Calculations with PBEsol in VASP determine at which biaxial strain in the (0001) plane the density of HfCo6Ge6 (P6/mmm) reaches 9.504 g/cm³ within 0.030 g/cm³. Computations were restricted to -2.4, -1.2, 0, +1.2 and +2.4 %.

The first run, at 0 %, gives 9.740 g/cm³. The current value is too high, and stretching a crystal usually lowers its density. Accordingly, +1.2 % is tried next and yields 9.571 g/cm³.

Since the last step fell short, the run at +2.4 %, further in the same direction, follows and gives 9.409 g/cm³. No setting meets the tolerance. The target 9.504 g/cm³ lies between the results for the neighbouring settings +1.2 % and +2.4 %, and neither is close enough. The closest is +1.2 %, with 9.571 g/cm³. Linear interpolation reaches the target at about +1.7 %.